This page records a search for the strain along [010] under uniaxial stress that gives W3MoO12 (Pmm2) a uniaxial stress of −5.1 GPa, within 0.5 GPa. All runs were made with PBE in VASP 6.6.1. Runs can be performed at the following settings only: -2.4, -1.2, +1.2 and +2.4 %.

A starting run at +2.4 % yields 5.0 GPa. Because more stretching needs more tensile stress, a value that is too high indicates on which side the next setting should lie. The setting +1.2 % was taken and yielded 2.5 GPa. The linear estimate from the last two runs is about −2.4 %. At −2.4 %, the closest setting available, −5.1 GPa is obtained. The target of −5.1 GPa is reached within the tolerance. No further settings were tried.